Finding the right maximum atomic spin moment among crystals that contain manganese

This section looks for a crystal among 13 crystals that contain manganese whose maximum atomic spin moment is 3.131 μB, give or take 0.070 μB. Candidates are calculated one by one with PBEsol in FLEUR MaX-R8.1. For reference, the following table lists the density of states near the Fermi level of each candidate, taken from earlier calculations.

| candidate | DOS within 0.2 eV of the Fermi level (states/eV per atom) |
|---|---|
| VMnBiAs (P3m1) | 0.61 |
| VMnSbAs (P3m1) | 0.74 |
| MnPd2As (Heusler) | 0.38 |
| Mn3Ge (Cu3Au type) | 1.10 |
| Mn3Zn4Ag (Cmmm) | 0.66 |
| MnFe2Pd3 (Pmmm) | 0.61 |
| LaMnSi (P4/nmm) | 0.81 |
| MnFe3NiPt (Pm) | 1.26 |
| MnCoNi6 (Pmm2) | 1.19 |
| MnAs (P6_3/mmc) | 0.97 |
| Mn2CoPdGe2 (P-6m2) | 0.74 |
| MnCdBi2 (P4/nmm) | 0.65 |
| MnGaFe (P6_3/mmc) | 1.28 |

For crystals that contain manganese, a higher density of states near the Fermi level has mostly gone along with a smaller maximum atomic spin moment in earlier results. That trend guides which candidate to try.

1. We begin with VMnSbAs, whose maximum atomic spin moment comes out as 2.678 μB.
2. With the result below the target, we try MnFe2Pd3, whose density of states near the Fermi level of 0.61 states/eV per atom is lower. Its result is 3.604 μB.
3. From a linear estimate based on the last two results, the target lies at a density of states near the Fermi level of about 0.68 states/eV per atom. Among those left, Mn3Zn4Ag is nearest (0.66 states/eV per atom) and gives 2.956 μB.
4. Since the result is below the target, the next candidate should have a lower density of states near the Fermi level. We pick MnCdBi2 (0.65 states/eV per atom), which gives 3.604 μB.

Where does this leave the search? Judging by the results and the rule used to choose candidates, the wanted density of states near the Fermi level lies between 0.65 states/eV per atom and 0.66 states/eV per atom. None of the remaining candidates sits in that window, so the search ends after four runs. The best we found was 2.956 μB for Mn3Zn4Ag.